The question for this part of the work was at what thickness of a hydrogen-capped film with (111) faces the band gap of C (diamond) comes to 2.90 eV, within 0.01 eV. We answered it with LDA calculations in GPAW. Only the settings 6.2, 10.3, 14.4 and 18.5 Å were available for runs, and no values between them have been computed.

Our starting point was 10.3 Å, where the calculation gave 2.81 eV. Since the value was below the target and one run alone gave no indication of direction, we tried 14.4 Å next and obtained 2.76 eV. The last step went the wrong way, so we moved to the other side, to 6.2 Å, which gave 2.90 eV. Since this is within the tolerance, the search was complete.